At which biaxial strain in the (100) plane does the volume per atom of Y2Sc3N5 (C2/m) come to 12.841 Å³, within 0.030 Å³? We answer this with PBEsol calculations in VASP. Calculations are available only at 0, +1, +2 and +3 %.

A first run at 0 % returns 12.470 Å³.

The value so far is too low. Since stretching a crystal usually gives it more volume, the next run used +1 %, which gave 12.661 Å³.

From the last two runs, a linear estimate puts the target at about +1.9 %. The closest available setting is +2 %, which gives 12.854 Å³.

The target of 12.841 Å³ is thus met within the tolerance, and the search stops here.

In order of execution, the runs are as follows.

```
strain (%)	volume per atom (Å³)
0	12.470
1	12.661
2	12.854
```